### Finding the biaxial strain in the (001) plane that gives GeO2 (rutile) the wanted minimum direct gap

At which biaxial strain in the (001) plane does GeO2 (rutile) have a minimum direct gap of 1.15 eV? We accept a deviation of 0.01 eV. The calculations use PBE in VASP. The available settings are 0, +0.8, +1.6 and +2.4 %. No other values can be used.

We start at 0 %. The result is 1.20 eV.

The first setting was at the edge of the range. Its result is too high. The remaining settings all lie on one side of it. Next comes +1.6 %, which gives 1.11 eV.

A straight line through the last two points crosses the target near +0.89 %. The closest setting we can run is +0.8 %. It gives 1.15 eV.

This is close enough to 1.15 eV. We stop after three runs.